Finding the pressure that gives AuSbSeS (R3m) a target volume per atom

Using PBEsol in GPAW, the pressure was adjusted from run to run to bring the volume per atom of AuSbSeS (R3m) to 26.531 Å³, within 0.100 Å³. The available settings are limited to 0, 1, 2, 3 and 4 GPa.

The first run, at 0 GPa, gives 28.050 Å³. The current value is too high, and pressure lowers the volume per atom. The search therefore continued with 1 GPa, which produced 27.282 Å³. Drawing a straight line through the last two results puts the target near 2.0 GPa. At 2 GPa, the nearest setting available, the value is 26.560 Å³. The value is accepted, being within the tolerance, and the search ends.

Below is a complete list of the runs described in this section, in chronological order.

```json
[
  {"pressure (GPa)": 0, "volume per atom (Å³)": 28.050},
  {"pressure (GPa)": 1, "volume per atom (Å³)": 27.282},
  {"pressure (GPa)": 2, "volume per atom (Å³)": 26.560}
]
```